We want to find the biaxial strain in the (001) plane at which SnSiO4 (F222) has a volume per atom of 17.667 Å³, allowing a tolerance of 0.020 Å³. The calculations use PBE in VASP. The available settings for this search are -3, -2, -1 and 0 %, so the answer has to be taken from these alone.

A first calculation at 0 % gives a value of 17.787 Å³.
With the value too high, the choice of the next setting follows from the fact that stretching a crystal usually gives it more volume. Accordingly, -1 % is tried next, and it yields 17.675 Å³.
This is within the tolerance, and the search ends with two runs in total.